At which thickness of a film with (010) faces does the band gap of ZnHg3Te2Se2 (Cm) reach 1.70 eV, within 0.04 eV? We answer this with a series of r2SCAN+rVV10 calculations in the unnamed plane-wave code. All structures had previously been relaxed with PBEsol, a different method from the one used for the properties. Runs were possible at 4.4, 6.6, 8.7 and 10.9 Å and at no other settings, which limits the question to these points.

Starting at 6.6 Å, the calculation returns 1.17 eV. The value is too low. Because one run cannot indicate the direction, a second one at 8.7 Å is needed, and it gives 1.05 eV. The previous step moved away from the target, so we turn to 4.4 Å, on the opposite side, which yields 1.69 eV. This meets the target of 1.70 eV within the tolerance, and the search stops.